The shear modulus of crystals of space group P1 that contain sulfur: locating a target value

This example searches among 9 crystals of space group P1 that contain sulfur. The goal is a shear modulus of 20.85 GPa, within 0.50 GPa. Each run calculates one candidate with Stillinger-Weber in LAMMPS 22 Jul 2025. The table lists the mean nearest-neighbour distance for each candidate. These values come from earlier calculations.

| candidate | mean nearest-neighbour distance (Å) |
|---|---|
| Zn4TeSeS2 | 2.411 |
| Cd10Hg2Te10SeS | 2.721 |
| Zn2Cd4Te5S | 2.611 |
| ZnCd2HgS4 | 2.440 |
| Zn10TeSe3S6 | 2.390 |
| Zn2CdSe2S | 2.430 |
| Zn3Cd8HgSe10S2 | 2.516 |
| Cd5Hg3Te6SeS | 2.687 |
| Zn3Cd2HgS6 | 2.393 |

What do earlier results tell us? For crystals of space group P1 that contain sulfur, the shear modulus is mostly lower when the mean nearest-neighbour distance is larger. We pick candidates with this in mind. We start with Zn4TeSeS2. The result is 35.18 GPa. The value is above the target. The next candidate should have a larger mean nearest-neighbour distance. We take Cd10Hg2Te10SeS, whose mean nearest-neighbour distance is 2.721 Å. The result is 20.57 GPa. This crystal is the one we were looking for.